This entry seeks, among 8 crystals of space group I422, one with a Debye temperature of 123.18 K, within 2.00 K. The Debye temperature is calculated for one candidate at a time with PBEsol in VASP.

Known values of the mean nearest-neighbour distance from earlier calculations are collected for all candidates here.

```
candidate   mean nearest-neighbour distance (Å)
KNaAl2Te4                                 2.844
NaAgAu2F8                                 2.035
BaAl2Te4                                  2.769
Ta4NiPt                                   2.608
SrAl2Te4                                  2.755
Al2PbTe4                                  2.750
NaGa2TlTe4                                2.837
InTlAg2I4                                 3.004
```

Within crystals of space group I422, earlier results link a larger mean nearest-neighbour distance to a lower Debye temperature in most cases, which guides the choice of candidates.

Starting with KNaAl2Te4 gives 187.49 K.

Too high a value calls for a larger mean nearest-neighbour distance. The candidate InTlAg2I4, with 3.004 Å, is calculated next and gives 121.90 K.

This crystal matches the target of 123.18 K and is the one that was looked for. The search ends after two runs.